Setting the volume per atom of Si2Ge3Sn3 (Pmm2) by varying the strain along [010] under uniaxial stress

The task is to find the strain along [010] under uniaxial stress that brings the volume per atom of Si2Ge3Sn3 (Pmm2) to 26.05 Å³, within 0.02 Å³. Each run is a calculation with PET-OMAD-S in UPET 0.3.1. Calculations are available only at the following settings: -1, 0, +1 and +2 %.

The first setting is +2 %. It gives 26.41 Å³. The current value is too high. We recall that stretching a crystal usually gives it more volume. This points to +1 % as the next setting, and the calculation gives 26.30 Å³. On a linear estimate, the target lies at about -1.3 %. The nearest setting we can use is -1 %. There the value is 26.06 Å³. The target of 26.05 Å³ is thus met. The search required three runs.